### Finding a desired lattice parameter a among crystals of the Cu3Au type

We look among 12 crystals of the Cu3Au type for one with a lattice parameter a of 3.766 Å, within 0.020 Å. The lattice parameter a is calculated for one candidate at a time, with PW91 in SIESTA. Below, each candidate appears with its known mean atomic mass.

| candidate | mean atomic mass (u) |
|---|---|
| MnPt3 | 160.0 |
| TaAg3 | 126.1 |
| AuPt3 | 195.6 |
| MnPd3 | 93.5 |
| AgAu3 | 174.7 |
| ScIn3 | 97.4 |
| Ag3Au | 130.1 |
| HfRh3 | 121.8 |
| TiPd3 | 91.8 |
| MnZn3 | 62.8 |
| Mn3Si | 48.2 |
| TaIr3 | 189.4 |

For crystals of the Cu3Au type, mean atomic mass and lattice parameter a mostly rise together in earlier results. A higher mean atomic mass therefore suggests a larger lattice parameter a.

First, Mn3Si: the lattice parameter a is 3.597 Å. Below the target, the search moves to a higher mean atomic mass and takes TiPd3 (91.8 u). This gives 3.923 Å. A linear estimate from the last two results points to a mean atomic mass near 70.8 u. The closest remaining candidate is MnZn3 (62.8 u). Its result is 3.764 Å. This is the crystal sought. In total, three runs were made.